I search for the biaxial strain in the (001) plane that brings the minimum direct gap of ZnO (rock salt) to 2.107 eV ± 0.003 eV, calculating with PBE in SIESTA. The settings I can compute are limited to -1, -0.5, 0, +0.5 and +1 %.

I start at 0 % and obtain 2.100 eV. This is too low. A single run does not tell me the direction, so I add a run at +1 % and get 2.001 eV. The value moved away from the target, so I go the other way, to -0.5 %. It gives 2.107 eV. It matches the target of 2.107 eV within the tolerance. Search complete.

The table below lists every run described above, in the order I made them.

```
strain (%),minimum direct gap (eV)
0,2.100
1,2.001
-0.5,2.107
```